**Setting the minimum direct gap of MgO (rock salt) by adjusting the pressure**

We want the pressure at which MgO (rock salt) has a minimum direct gap of 5.0 eV, give or take 0.1 eV, and find it with PBEsol in VASP. We can run calculations at 0, 3, 6 and 9 GPa and at no other settings.

We start at 9 GPa, which gives 5.2 eV. The first run used the setting at one end of the range, and its value came out too high. That leaves only the settings on one side, so 3 GPa is tried next. It gives 4.8 eV. From a straight line through the last two runs, the target should lie near 6.0 GPa. A run at 6 GPa, the nearest setting on offer, gives 5.0 eV. This meets the target of 5.0 eV within the tolerance, so no further runs are needed.